Crystals of space group P4/mmm screened for effective hole mass

The task is to identify which of 11 crystals of space group P4/mmm has an effective hole mass within 0.04 mₑ of 0.84 mₑ, calculating the effective hole mass with PBEsol in VASP for one candidate at a time.

Values of band gap from earlier calculations are available for all candidates and are shown in the following table.

```
candidate   band gap (eV)
Al7InN8             2.190
CsKSn2Cl6           0.538
LaLuSc2O6           2.668
CsKGe2Cl6           0.528
NaScSn2O6           1.498
CsKPb2I6            1.199
K2ICl               4.210
ZrPbSeO2            0.903
CsKPb2Cl6           1.839
Ti2SiPb3O9          1.146
KLiBr2              3.920
```

Earlier results for crystals of space group P4/mmm show that those with a larger band gap mostly have a larger effective hole mass. This guides the choice of candidates. The search begins with CsKPb2I6, which gives 0.12 mₑ. The result falls short of the target. Moving to a larger band gap, we take KLiBr2 (3.920 eV), which gives 1.04 mₑ. That is too high, so a crystal with a smaller band gap comes next: LaLuSc2O6, with a band gap of 2.668 eV. It gives 0.67 mₑ. After three runs, the search ends without a match. The results and the guiding rule place the required band gap between 2.668 eV and 3.920 eV, but no untried candidate falls in that interval. The nearest value came from LaLuSc2O6, with 0.67 mₑ.